# Selecting a crystal with a target Fermi velocity from crystals of space group Cmmm

From 10 crystals of space group Cmmm, a crystal with a Fermi velocity of 5.458 ×10⁵ m/s, within 0.080 ×10⁵ m/s, was sought. Each candidate was calculated individually with RPBE in VASP 6.6.1.

For each candidate, the volume per atom was already available from earlier calculations and is listed here.

```
candidate,volume per atom (Å³)
NbMo,17.054
TaAg,18.323
AgMo,16.850
TaNb,18.534
AgW,17.217
NbW,17.183
ZrHf,23.205
HfSi,18.055
AgRe,16.547
AlMo,15.576
```

Among crystals of space group Cmmm, earlier results showed that the Fermi velocity was mostly lower where the volume per atom was larger, and candidates were chosen accordingly. The initial candidate, NbW, gave a Fermi velocity of 7.191 ×10⁵ m/s. As the last result was too high, the search moved to a larger volume per atom and took TaNb (18.534 Å³), giving 5.292 ×10⁵ m/s. According to a linear estimate, the target corresponded to a volume per atom of about 18.416 Å³. The next candidate was TaAg (18.323 Å³), which gave 5.457 ×10⁵ m/s. This matched the target of 5.458 ×10⁵ m/s within the tolerance, so this crystal was the one being looked for.